## Mean nearest-neighbour distance of CaCuO2 (P4/mmm) as a function of shear strain between [001] and [100]

The shear strain between [001] and [100] at which the mean nearest-neighbour distance of CaCuO2 (P4/mmm) equals 2.083 Å, to within 0.001 Å, is found by calculations in MACE with MACE-MPA-0. Only the following settings are available for calculation: 0, +1.8, +3.6 and +5.4 %.

At 0 %, the first run yields 2.085 Å.
The first run lies at a limit of the range, and its result is too high. Only one direction is left. The run at +3.6 % gives 2.074 Å.
Target bracketed by 0 % and +3.6 %. Next run at +1.8 %: 2.079 Å.
Between 0 % and +1.8 % there is no further setting, and the target 2.083 Å falls between their results. Neither is within the tolerance. The best available setting is 0 %, which gives 2.085 Å. Interpolating linearly gives an estimate of about +0.6 %.